Which of 10 crystals of space group P6/mmm has a density of 6.9 g/cm³, within 0.4 g/cm³? The search answers this by calculating one candidate at a time with MACE-MPA-0 in MACE.

The candidates and their known mean atomic mass are listed below.

| candidate | mean atomic mass (u) |
|---|---|
| Si2Sn | 58.3 |
| BaGe5 | 83.4 |
| CrB2 | 24.5 |
| HfBe2 | 65.5 |
| Ir6MoSi6 | 109.1 |
| TlAs2 | 118.1 |
| In2Ni3Sb | 87.9 |
| YPt5 | 177.4 |
| KMg9Co2 | 31.3 |
| CaMg9Fe2 | 30.9 |

Within crystals of space group P6/mmm, the density is mostly higher where the mean atomic mass is higher. This rule from earlier results directs the search.

Ir6MoSi6 is calculated first. It gives 12.6 g/cm³. The target is lower than this. A lower mean atomic mass is needed. Si2Sn, with 58.3 u, yields 4.7 g/cm³. The last two results define a straight line. It reaches the target at a mean atomic mass of about 72.4 u. HfBe2 is nearest among those left, at 65.5 u, and it gives 8.3 g/cm³. The mean atomic mass of the wanted crystal is expected between 58.3 u and 65.5 u. This follows from the results so far and the rule used in the search. No untried candidate falls between these values. The search closes after three runs. The nearest result is that of HfBe2, at 8.3 g/cm³.